Finding a crystal with a set band gap among crystals of space group I2_12_12_1

Among 10 crystals of space group I2_12_12_1, which reaches a band gap of 3.366 eV to within 0.100 eV? VASP 6.6.1 calculations with HSE06, one candidate at a time, will tell. The calculations use structures relaxed previously with r2SCAN. The candidates and their known mean atomic mass:

| candidate | mean atomic mass (u) |
|---|---|
| InCuSeS | 72 |
| ZnPbSbAs | 117 |
| AlGaBiAs | 95 |
| LaHfNO2 | 73 |
| LaGeNO2 | 52 |
| CdSnBiSb | 140 |
| ZnSiSbAs | 73 |
| SnSeS | 77 |
| LaZrNO2 | 55 |
| AlGaSbAs | 73 |

The mean atomic mass serves as a guide here, since earlier results for crystals of space group I2_12_12_1 show that a higher mean atomic mass mostly comes with a smaller band gap.

The calculation for SnSeS, the first candidate, yields 2.580 eV.

Since that is too low, LaZrNO2, with a lower mean atomic mass of 55 u, is next. Result: 3.346 eV.

After two runs, LaZrNO2 gives 3.346 eV, which meets the target.